Among 12 crystals that contain gallium, we want one whose band gap is 1.4 eV, within 0.2 eV. The band gap comes from LAK calculations in VASP 6.6.1, one crystal at a time. The crystal structures were relaxed beforehand with another method, PBEsol.

Each candidate has a known mean atomic mass. You find it in the following table.

| candidate | mean atomic mass (u) |
|---|---|
| GaSbP2 (Pmmn) | 63.36 |
| YAl4Ga3N8 (Pm) | 32.38 |
| Al2Ga3Sb5 (R3m) | 87.19 |
| ScGaO3 (P6_3/mmc) | 32.54 |
| AlGa3P4 (R3m) | 45.01 |
| ZnGa4Ni (C2/m) | 67.16 |
| Al2GaN3 (Cm) | 27.62 |
| Al2Ga3InN6 (R3) | 38.50 |
| Ga4Sn3Pb (I-42m) | 105.28 |
| GaB2AsN2 (P3m1) | 32.38 |
| Mg2GaCuS4 (I-42m) | 38.76 |
| Ga2Sb2Te4SeS (Imm2) | 100.44 |

Earlier results for crystals that contain gallium show a pattern. Those with a higher mean atomic mass mostly have a smaller band gap. This guides our choice.

The first candidate is ScGaO3. The calculation gives 3.8 eV.

This is too high. So we pick a crystal with a higher mean atomic mass: ZnGa4Ni, with 67.16 u. It gives 0.0 eV.

A linear estimate from the last two results gives a mean atomic mass of about 54.41 u. Among the crystals left, GaSbP2 is nearest, at 63.36 u. It gives 0.0 eV.

This is too low. So we pick a crystal with a lower mean atomic mass: Mg2GaCuS4, with 38.76 u. It gives 2.4 eV.

A straight line through the last two results puts the target at a mean atomic mass of about 49.01 u. Of the crystals left, AlGa3P4 comes nearest, with 45.01 u. It gives 2.3 eV.

Result of the search: none. The wanted crystal should have a mean atomic mass above 45.01 u and below 63.36 u. This follows from the search rule and the results so far. But no candidate we have not yet tried is in that range. The closest we got was 2.3 eV, for AlGa3P4.